**Finding the biaxial strain in the (11-20) plane that gives NbCrAlC (P-6m2) a chosen density**

For NbCrAlC (P-6m2), I searched for the biaxial strain in the (11-20) plane that gives a density of 5.651 g/cm³ within 0.010 g/cm³, using calculations with optB88-vdW in CP2K 2026.2. I could only run the calculations at 0, +0.8, +1.6 and +2.4 %.

I started at 0 % and got 5.837 g/cm³. Because stretching a crystal usually lowers its density, and my value was too high, I tried +0.8 % next and obtained 5.774 g/cm³.

From a linear estimate based on the last two runs, the target should be at about +2.36 %. I ran the closest available setting, +2.4 %, and got 5.644 g/cm³. That is close enough to the target of 5.651 g/cm³, and the search ended after three runs.